Here it is shown how one of 12 crystals of space group Pm can be found with a minimum direct gap within 0.07 eV of 2.42 eV. Each calculation is made with PBE+D3(BJ) in the unnamed plane-wave code and covers a single candidate. Before the search is started, the known values of formation energy for the candidates are listed, taken from earlier calculations.

```
candidate	formation energy (eV/atom)
CrWO6	-1.84
W4Te3Se5	-0.36
WMo3Se2S6	-0.91
CrMoSO5	-1.51
Mo4Se7S	-0.72
W4Se7S	-0.61
Bi4SeS5	-0.47
W2Mo2SeS7	-0.94
Sn2SeS3	-0.49
CrMoO6	-1.76
InBi2SbTe4S2	-0.31
CrTeO6	-1.06
```

In earlier results for crystals of space group Pm, crystals with a higher formation energy mostly showed a smaller minimum direct gap. Candidates are therefore picked with this trend in mind. The search is started with Sn2SeS3. Its minimum direct gap comes out as 0.81 eV. A lower formation energy should bring the value up, so CrWO6 is chosen, with −1.84 eV/atom. Its result is 2.49 eV. The target, 2.42 eV, is met within the tolerance, so the search ends with this crystal after two runs.